To find the share of Cd replaced by Mg at which ZnCd3Te4 (Cm) attains a density of 5.166 g/cm³, within 0.100 g/cm³, we performed a series of LDA calculations with CP2K 2026.2. Since runs are possible only at 0, 33.3, 66.7 and 100 %, the answer is restricted to these values.

The first calculation, at 66.7 %, gives 4.826 g/cm³. The value is below the target, but a single point cannot reveal which way to move, so a further calculation at 33.3 % was performed. It gives 5.385 g/cm³. The search closed without success. Of the two adjacent settings 33.3 % and 66.7 %, whose results enclose the target of 5.166 g/cm³, 33.3 % comes nearer with 5.385 g/cm³, but still lies outside the tolerance, as does the other. Interpolating linearly between them gives about 46 % for the target.